Among 8 point defects in crystals that contain phosphorus, we seek one whose change in volume per atom equals -0.864 % within 0.100 %, evaluating the candidates one after another with GAM in VASP 6.6.1. For each candidate, the distance to the site's neighbours has already been calculated, and these values are collected in the following table.

| candidate | crystal structure | defect | mean distance to neighbours (Å) |
|---|---|---|---|
| ZnP2 | Pna2_1 | Sn-doped, cell of 24 atoms | 2.5939 |
| ZnCdSi2P4 | I-4 | Au-doped, cell of 40 atoms | 2.4555 |
| BP | wurtzite | Sb-doped, cell of 72 atoms | 2.1468 |
| Ga3InAs2P2 | R3m | Ge-doped, cell of 32 atoms | 2.5338 |
| ZnSnP2 | I-42d | Ti-doped, cell of 40 atoms | 2.4010 |
| Al4In4AsP7 | P2 | S-doped, cell of 32 atoms | 2.5762 |
| InP | rock salt | Sn-doped, cell of 54 atoms | 3.0859 |
| CdSnP2 | I-42d | Ga-doped, cell of 40 atoms | 2.4110 |

Previous results for point defects in crystals that contain phosphorus suggest that their change in volume per atom mostly rises with the distance to the site's neighbours, being larger where the distance to the site's neighbours is larger. This relation guided which candidates were tried. We begin with S-doped Al4In4AsP7, which gives 0.790 %. Since the result lies above the target, we turn to a crystal with a smaller distance to the site's neighbours, namely Ti-doped ZnSnP2 (2.4010 Å), which yields -0.816 %. This is the crystal that was sought, and the search ends here.